Among 10 crystals that contain nickel, which one has a transverse speed of sound of 2.5 km/s to within 0.1 km/s? We calculate the transverse speed of sound with PET-OMat-S in UPET 0.3.1, taking one candidate at a time.

We begin from the volume per atom of the candidates, taken from earlier calculations and given in the table that follows.

```
candidate           volume per atom (Å³)
Ni3PdSi4 (Pm)                     12.870
NiAgAsCl (R3m)                    18.519
Co2NiRh (P3m1)                    11.848
ZnNiGe2 (P-3m1)                   16.261
Al4Ni3Ru (Im-3m)                  12.444
MnFeNiPd (Pmmm)                   12.954
InNiPdSb (Pmn2_1)                 18.656
Ti2Ta2Co5Ni (P4mm)                13.255
InNi3AuBi (P3m1)                  16.035
Ni7Sb (Fm-3m)                     11.832
```

To guide the choice, we rely on earlier results for crystals that contain nickel: in these, a larger volume per atom is mostly found together with a lower transverse speed of sound. We begin with ZnNiGe2, whose transverse speed of sound comes out at 2.1 km/s. This is too low, so the next candidate should have a smaller volume per atom. We take Ti2Ta2Co5Ni, with a volume per atom of 13.255 Å³, and obtain 2.5 km/s. This value lies within the tolerance of the target, so this crystal is the one we were looking for.